# Strain along [100] under uniaxial stress needed to reach a target transverse strain for SrCaZn5Ni5 (Cmm2)

Using VASP 6.6.1 with PBE, we look for the strain along [100] under uniaxial stress at which the transverse strain of SrCaZn5Ni5 (Cmm2) comes to 0.82 %, to within 0.08 %. At settings other than -3, -1.5, +1.5 and +3 %, no runs can be done.

Starting at +3 % yields -0.76 %. Next is +1.5 %, chosen because a crystal that is stretched in one direction usually shrinks across it and the value so far is too low. It gives -0.38 %. A straight line through the last two runs reaches the target at about -3.2 %. The nearest available setting, -3 %, gives 0.81 %. This falls within the tolerance, so the search for 0.82 % ends with three runs.